We looked for the pressure at which ZrN (rock salt) has a volume per atom of 11.62 Å³, to within 0.02 Å³, using PBEsol in the unnamed code. Runs were only possible at 0, 2.5, 5, 7.5 and 10 GPa.

Starting at 0 GPa, we obtained 11.79 Å³.

Because pressure lowers the volume per atom and the last result was too high, the next setting followed directly: 2.5 GPa. Its run gave 11.69 Å³.

The last two runs, joined by a straight line, pointed to about 4.3 GPa. The next run was at 5 GPa, the nearest available setting, and gave 11.58 Å³.

The search ended without a match. The target of 11.62 Å³ lay between the results for 2.5 GPa and 5 GPa, which are adjacent settings, yet both missed the tolerance. 5 GPa came closest at 11.58 Å³. Linear interpolation put the target at about 4.1 GPa.